### Search over biaxial strain in the (001) plane for a prescribed strain normal to the plane of WMo3Te5S3 (Pm)

The aim here is to find the biaxial strain in the (001) plane for which WMo3Te5S3 (Pm) has a strain normal to the plane of -0.8 %, to within 0.1 %. Calculations were carried out with VASP at the rev-vdW-DF2 level. Runs are available at -1.6, -0.8, +0.8 and +1.6 % and at no other settings.

We began at -0.8 %, which yields 0.4 %. Given that a crystal that is stretched in a plane usually gets thinner across it, and that the value found so far is too high, the search continues at +1.6 %. The result there is -0.8 %. This meets the target within the tolerance, and the search is therefore complete.